**How to find the strain along [001] under uniaxial stress that gives NbNi3 (I4/mmm) a wanted density**

We want to find the strain along [001] under uniaxial stress at which NbNi3 (I4/mmm) has a density of 9.372 g/cm³, allowing 0.006 g/cm³ either way. Each run is a calculation with PBEsol in VASP. Runs are available at -2, -1, 0, +1 and +2 % and at no other settings.

Starting at +1 %, the calculation returns 9.360 g/cm³. It helps to recall that stretching a crystal usually lowers its density. With the value too low, this points us toward -1 %, which gives 9.420 g/cm³. With the target between the runs at -1 % and +1 %, the natural next step is 0 %. There we obtain 9.390 g/cm³. The search ends without a match. The settings 0 % and +1 % sit next to each other, and the target of 9.372 g/cm³ falls between their results, yet both miss the tolerance. Of the two, +1 % comes closest with 9.360 g/cm³. If we draw a straight line between the two results, it meets the target at roughly +0.6 %.

It helps to collect all the runs in one place, so the table below gives them in the order they were made.

| strain (%) | density (g/cm³) |
|---|---|
| 1 | 9.360 |
| -1 | 9.420 |
| 0 | 9.390 |